The search concerned 12 crystals of 5 elements. A formation energy of -1.1603 eV/atom, with a tolerance of 0.0500 eV/atom, was to be found, and the candidates were calculated one at a time at the PBE+D3(BJ) level with VASP 6.6.1. For each candidate, the mean nearest-neighbour distance was determined in earlier calculations. These values are listed in the following table.

```
candidate,structure,mean nearest-neighbour distance (Å)
NbW2MoSe4S4,P-6m2,2.4847
Al3GaTe2SeS,P3m1,2.5057
GeSnBiSb3Te8,Cm,2.9917
CsRbInAuCl6,F-43m,2.8007
W3MoTeSe4S3,Pm,2.4733
In2SbAsTe5Se,Pm,2.8899
ZrTiTaNbS8,P2/m,2.4573
Bi4SbAs3Te6Se6,Pm,2.8896
ZrHf2TiBr4N4,Fmm2,2.2705
Hf2TiSnSe4S4,Cm,2.5235
Bi3SbTe3Se2S,Cm,2.8940
HfPt2TeSe3S2,Cm,2.4947
```

Since, for crystals of 5 elements, a larger mean nearest-neighbour distance has mostly been accompanied by a higher formation energy in earlier results, candidates are chosen with this in view. A first calculation for ZrTiTaNbS8 gave -1.3211 eV/atom. The value falls short of the target. Accordingly, Hf2TiSnSe4S4, whose mean nearest-neighbour distance is larger at 2.5235 Å, was calculated next and yielded -1.1324 eV/atom. The target of -1.1603 eV/atom is thus met within the tolerance, and the search is concluded after two runs.